We look for the pressure at which the density of NaCl (rock salt) equals 2.62 g/cm³, allowing a tolerance of 0.09 g/cm³. The answer comes from calculations with PBEsol in the unnamed code. Keep in mind that runs exist only for -2, -1, 0, 3, 7, 15, 30, 50, 75 and 100 GPa, so the answer must be one of these settings.

The first run, at 0 GPa, gives 2.21 g/cm³. The value so far is too low. Since pressure raises the density, the next setting to try is 15 GPa, which gives 2.96 g/cm³. A linear estimate from the last two results puts the target near 8.2 GPa. We run the closest available setting, 7 GPa, and obtain 2.64 g/cm³. The value of 2.64 g/cm³ at 7 GPa meets the target of 2.62 g/cm³, so the search is complete after three runs.